Calculations with PBEsol, performed in Quantum ESPRESSO 7.5, are used to determine the pressure at which Na3In (I4/mmm) attains a mean nearest-neighbour distance of 3.3030 Å, to within 0.0100 Å. The set of settings at which calculations were possible is limited to 0, 2, 4 and 6 GPa.

The first calculation, at 0 GPa, gives 3.4158 Å. The search has so far produced a value that is too high. As pressure usually brings the atoms closer together, the next run is made at 4 GPa, which returns 3.2145 Å. A linear estimate from the last two runs places the target near 2.2 GPa. The closest setting that can be used is 2 GPa, and there the value is 3.2991 Å. Since this agrees with the target of 3.3030 Å to within the tolerance, the search concludes after three runs.